# Finding a wanted band gap among crystals that contain magnesium

The task is to find, among 12 crystals that contain magnesium, a crystal with a band gap of 0.453 eV, within 0.100 eV. Each candidate is calculated in turn with PBE in GPAW.

Here are the candidates together with their known mean atomic mass.

| candidate | structure | mean atomic mass (u) |
|---|---|---|
| LuMgScO4 | I4mm | 44.0 |
| MgPb | C2/m | 115.8 |
| MgAg2SnS4 | I-4 | 60.9 |
| Mg6Te2SeS3 | P31m | 48.0 |
| Mg14AlBi | P-6m2 | 36.0 |
| MgCd3F8 | Immm | 42.8 |
| Mg3Sn | Cu3Au type | 47.9 |
| MgSnP2 | I-42d | 51.2 |
| Ba3CaMg2B3O9F3 | R3 | 35.0 |
| MgSnSeS | R3m | 63.5 |
| Y4MgScOs2 | R-3m | 100.7 |
| Mg2AsBr | R3m | 50.9 |

Earlier results for crystals that contain magnesium show that those with a higher mean atomic mass mostly have a smaller band gap. We use this to guide the choice.

1. For MgPb, the first candidate, we obtain 0.000 eV.
2. Since the result is below the target, we pick a crystal with a lower mean atomic mass, namely Y4MgScOs2 (100.7 u). It gives 0.000 eV.
3. Too low. We move to MgAg2SnS4, whose mean atomic mass is lower at 60.9 u, and get 0.743 eV.
4. We need to come down, so we try a higher mean atomic mass: MgSnSeS at 63.5 u, which gives 0.507 eV.

That is a hit: MgSnSeS gives 0.507 eV, close enough to 0.453 eV, found after four runs.